This entry records a search among 13 crystals of space group C2/m for one with a minimum direct gap of 3.1 eV, within 0.1 eV. Candidates are calculated one after another with r2SCAN, using VASP.

Earlier calculations give the following volume per atom for the candidates:

| candidate | volume per atom (Å³) |
|---|---|
| LaAlAu2O4 | 14.919 |
| Sn2Pb3S5 | 25.842 |
| SnPb5Te6 | 34.496 |
| Y2Sc2InN5 | 13.022 |
| MgV2O6 | 12.956 |
| Sc5Al2N7 | 10.648 |
| InCu7O4 | 14.234 |
| SiGe4 | 22.218 |
| ScGaIn2N4 | 11.611 |
| Mg2C3 | 10.794 |
| TiSiO4 | 9.986 |
| TlCu7O4 | 14.518 |
| LuCN | 13.183 |

Among crystals of space group C2/m, a larger volume per atom has mostly gone with a smaller minimum direct gap in earlier results. The search uses this to pick the next candidate.

First, SnPb5Te6 is calculated: 0.8 eV.

As the result is too low, the search moves to a smaller volume per atom, choosing LaAlAu2O4 (14.919 Å³). This gives 1.9 eV.

Too low, so TiSiO4 is chosen next for its smaller volume per atom of 9.986 Å³. Its result is 3.2 eV.

The search is complete after three runs, as this is the crystal sought.